This section determines the biaxial strain in the (001) plane that brings the strain normal to the plane of CuAg11Sn4 (Pmm2) to 3.41 %, to within 0.30 %, using PET-MAD-S 1.6 as implemented in UPET 0.3.1. Calculations are available only at the settings -2.4, -1.2, +1.2 and +2.4 %.

A first calculation at −1.2 % gives a value of 1.58 %. The value so far is too low. Since a crystal that is stretched in a plane usually gets thinner across it, the next run used −2.4 %, which gave 3.28 %. This is close enough to the target of 3.41 %, and the search stops.